The task is to find the strain along [110] under uniaxial stress that brings the mean nearest-neighbour distance of ScAl3N4 (Pm-3m) to 2.1033 Å, within 0.0020 Å. Calculations with PBE in ABINIT answer it. We restrict the search to 0, +1, +2 and +3 %, since the setup allows runs at these settings only.

At 0 %, the first calculation yields 2.1077 Å. At the outermost setting the first run gives a value that is too high. The remaining candidates all lie on one side, and the next run, with +2 %, gives 2.0918 Å. Drawing a straight line through the last two results, we expect the target at about +0.6 %. The closest setting we can use is +1 %, which gives 2.0997 Å. No setting meets the tolerance. The neighbouring settings 0 % and +1 % bracket 2.1033 Å, and +1 % comes closest with 2.0997 Å. Interpolating linearly between them puts the target at about +0.5 %.